Question: what thickness of a film with (100) faces gives Sr2Ca2Bi2O (Imm2) a mean nearest-neighbour distance of 2.742 Å, within 0.002 Å? The runs below use PET-OMat-S as implemented in UPET 0.3.1. The settings I can compute are limited to 4.8, 7.2, 9.6 and 12 Å.

My first run is at 7.2 Å. It gives 2.738 Å. The value falls short of the target. With only one run I cannot tell which way to go, so I try 9.6 Å, which gives 2.742 Å. The value is close enough to 2.742 Å, so I end the search after two runs.